At which biaxial strain in the (001) plane does the minimum direct gap of Ca3SiSe (Imma) come to 0.30 eV, give or take 0.01 eV? We answer this with PBEsol runs in the unnamed plane-wave code. The available settings are limited to -3, -2, -1 and 0 %, and the answer must be sought among these.

At 0 % the first run comes out at 0.42 eV. Since the first run already used an extreme setting and its value was too high, the search can only move one way. -1 % is next and gives 0.36 eV. Going by a linear estimate, about -2.0 %. The nearest setting is -2 %, giving 0.30 eV. That is within the tolerance, so the search stops here after three runs.